## Searching crystals that contain iodine for a target band gap

We search 9 crystals that contain iodine for one with a band gap of 2.009 eV within 0.090 eV, calculating the band gap with rev-vdW-DF2 in CP2K for one candidate at a time. For each candidate, the volume per atom is known from earlier calculations and appears in the table below.

```
candidate  structure  volume per atom (Å³)
Sb4PI           P4mm                  31.4
Bi2Se2IBr     Pmn2_1                  32.5
HfI4            P2/c                  41.2
Au2ICl          P4mm                  26.1
HgPI2N          Amm2                  32.4
GaBiI          P-3m1                  32.5
NbSbI4Cl4       Imm2                  33.0
RbLiI2        P4/mmm                  41.0
CdI2            R-3m                  37.3
```

Among crystals that contain iodine, a larger volume per atom mostly goes with a larger band gap in earlier results. We use this trend to choose the next candidate.

We start with RbLiI2, whose band gap comes out at 2.975 eV.

Since the result is too high, the next candidate has a smaller volume per atom. For CdI2 (37.3 Å³), we obtain 1.991 eV.

With this result, the search finds the crystal that matches the target of 2.009 eV.